We searched 10 crystals that contain oxygen for a mean nearest-neighbour distance of 1.69 Å within 0.03 Å, running LDA in GPAW 26.7.0 on one candidate at a time.

The mean atomic mass was already known for each candidate and is listed below.

| candidate | mean atomic mass (u) |
|---|---|
| MgTiB2O6 (R-3) | 19.0 |
| KTaO3 (cubic perovskite) | 53.6 |
| LaLuO3 (P-6m2) | 72.4 |
| BaTiSO2 (P4/mmm) | 49.9 |
| Ti3SiO8 (R-3) | 25.0 |
| SiGeO4 (F-43m) | 27.5 |
| Ba2CaZr4PbO12 (I4/mmm) | 53.9 |
| LiInO2 (I4_1/amd) | 38.4 |
| Zr2SiGeO8 (I-4) | 34.3 |
| SiGeSn2O8 (I-4) | 38.8 |

For crystals that contain oxygen, a higher mean atomic mass had mostly come with a larger mean nearest-neighbour distance in earlier results, so the search followed that trend.

The mean nearest-neighbour distance of SiGeSn2O8, the first candidate, was 1.78 Å.

Since the result was too high, we chose Zr2SiGeO8, with a lower mean atomic mass of 34.3 u. It gave 1.78 Å.

The result was above the target, so SiGeO4 came next, at a lower mean atomic mass of 27.5 u. It gave 1.63 Å.

The results from three runs and the search rule narrowed the mean atomic mass of the wanted crystal to between 27.5 u and 34.3 u. No untried candidate fell inside those bounds, so the search ended without a find. The closest value obtained was 1.63 Å, for SiGeO4.